### Screening of films that contain potassium by ionisation energy

The question addressed was which of 11 films that contain potassium would have an ionisation energy of 6.619 eV with a tolerance of 0.200 eV. Calculations with HSE06@PBE in GPAW 26.7.0 were performed on one candidate at a time. Before these calculations, the structures were relaxed with PBE.

Earlier calculations had already provided the band gap for each candidate, as shown below.

```
candidate        crystal structure                     film  band gap (eV)
KMgAs(100)                  P4/nmm                   11.4 Å          1.419
KNaY2F8(11-20)                   –   8 Å, Na at the surface          8.532
KAlF4(100)                   I-4m2                    7.3 Å          8.578
KMgSb(100)                  P4/nmm                   14.5 Å          1.553
CsKBr2(11-20)                 R-3m                    9.9 Å          4.880
KF(001)                  rock salt                    8.1 Å          7.084
KBr(001)                 rock salt                   10.1 Å          5.359
Rb2KI3(001)                      –  11 Å, Rb at the surface          4.801
K2Au2GeSe4(010)                  –  10 Å, Se at the surface          2.253
KI(001)                          –   11 Å, K at the surface          4.808
K2BrCl(110)                 P4/mmm                    6.6 Å          5.740
```

Earlier results for films that contain potassium showed that those with a larger band gap mostly had a higher ionisation energy, and this guided the choice of candidates.

For KAlF4(100), the first candidate, the calculated ionisation energy was 10.928 eV.

As the value exceeded the target, the next candidate was K2Au2GeSe4(010), whose band gap was smaller at 2.253 eV. The result was 5.714 eV.

To raise the result, a candidate with a larger band gap was selected, namely Rb2KI3(001) (4.801 eV). It gave 6.170 eV.

A linear estimate based on the last two results gave a band gap of about 7.310 eV. The candidate KF(001), with 7.084 eV, was closest and resulted in 7.795 eV.

A straight line through the last two results put the target at a band gap of about 5.432 eV. Of the candidates left, KBr(001) came nearest, at 5.359 eV, and it gave 6.751 eV.

This crystal satisfied the requirement of 6.619 eV, and the search closed after five runs.